## Setting the mean nearest-neighbour distance of Ce2SnS5 (Pbam) through the choice of biaxial strain in the (100) plane

For Ce2SnS5 (Pbam), the biaxial strain in the (100) plane giving a mean nearest-neighbour distance of 2.6521 Å within 0.0010 Å is located with LDA calculations in VASP. Runs exist for -0.5, 0, +0.5 and +1 % and for no other setting.

A first run at -0.5 % gives 2.6372 Å. 0 % is chosen next because the value is too low and stretching a crystal usually moves its atoms apart. It gives 2.6448 Å. A straight line through the last two runs reaches the target at about +0.48 %. The nearest available setting, +0.5 %, gives 2.6526 Å. This meets the target within tolerance, which ends the search.